We searched 11 crystals of space group Cm for one with a band gap of 1.56 eV, within 0.06 eV, computing the band gap of each candidate in turn with LDA in GPAW. The geometries used here come from earlier relaxations with r2SCAN.

The table gives the known mean atomic mass of every candidate.

```
candidate    mean atomic mass (u)
Si2Ge9Sn                     69.0
NaLiY2S4                     42.0
Pb2TeSe                     155.2
In4AsN3                      72.0
ZnCd3S4                      66.4
Pb4Se5S3                    110.0
Ga4As3P                      66.8
Al5InN6                      27.8
Si3Ge5C2                     47.1
Mg2ZnHgTe3S                  91.2
GaCuHg2Se3S                 100.4
```

For crystals of space group Cm, earlier results show a smaller band gap mostly where the mean atomic mass is higher, so this trend guides the search. The first candidate is Mg2ZnHgTe3S, whose band gap comes out as 0.84 eV. As this falls short of the target, we moved to Ga4As3P, a crystal with a lower mean atomic mass (66.8 u), which gives 0.60 eV. Against the rule of thumb, Ga4As3P took the value further from the target, which shows that the mean atomic mass alone does not decide the outcome. The search went on. Since the result is too low, we chose Al5InN6, whose mean atomic mass is lower at 27.8 u, and obtained 2.69 eV. The last two results, taken on a straight line, call for a mean atomic mass near 48.9 u, and the best match remaining, Si3Ge5C2 with 47.1 u, gives 0.00 eV. A linear estimate from the last two results points to a mean atomic mass of about 35.9 u. Among those left, NaLiY2S4 (42.0 u) is closest, with a result of 1.57 eV. The result falls within the tolerance, so this is the crystal the search was looking for.